To find which of 10 crystals that contain hafnium has a density of 3.513 g/cm³ within 0.200 g/cm³, I calculated the density for one candidate at a time with PBEsol in the unnamed code. The table below gives the known mean atomic mass of each candidate.

```
candidate   structure  mean atomic mass (u)
HfO2           P2_1/c                    70
HfSi3      Cu3Au type                    66
Hf2SnC       P6_3/mmc                   122
Hf3SiO8         Pm-3m                    58
HfTaN2           R-3m                    97
HfO2             Pnma                    70
HfC         rock salt                    95
Hf8Si13            P1                    85
HfSi7           P-43m                    47
HfO2               R3                    70
```

Earlier results for crystals that contain hafnium show that those with a higher mean atomic mass mostly have a higher density. That is a useful guide when choosing the next candidate. The calculation for Hf3SiO8, the first candidate, gives 9.502 g/cm³. To bring the value down, the next candidate needs a lower mean atomic mass. That is HfSi7, with 47 u, which gives 3.557 g/cm³. With 3.557 g/cm³, HfSi7 is close enough to 3.513 g/cm³. The search needed two runs.